### Matching a chosen effective electron mass within crystals of four elements

This search goes through 11 crystals of four elements one at a time, calculating the effective electron mass with PBEsol in VASP, until one reaches 0.48 mₑ within 0.02 mₑ. The table below gives the band gap of every candidate, taken from earlier calculations.

| candidate | band gap (eV) |
|---|---|
| MgZn3CdTe5 (R3m) | 0.94 |
| Al2Ga4As5P (P1) | 1.03 |
| Cs2CuBiBr6 (Fm-3m) | 0.54 |
| Ba3Zr2HfO9 (P4/mmm) | 3.23 |
| Mg3ZnSi4O12 (C2) | 4.09 |
| Ga4TeSe2S3 (P1) | 0.94 |
| AlGa5As3P3 (Cm) | 1.04 |
| KYTiO4 (P4/nmm) | 2.19 |
| BaTaSbO6 (P312) | 2.71 |
| Cs2Pb2I3Br3 (Pmm2) | 1.36 |
| BaSrPdO3 (Imm2) | 0.34 |

For crystals of four elements, earlier data show a larger effective electron mass mostly accompanying a larger band gap. That trend informs which candidate comes next.

1. Starting with AlGa5As3P3: 0.10 mₑ.
2. As the result is below the target, the next candidate should have a larger band gap. Ba3Zr2HfO9, at 3.23 eV, comes out at 0.49 mₑ.

This crystal meets the target of 0.48 mₑ, so no further candidates need checking.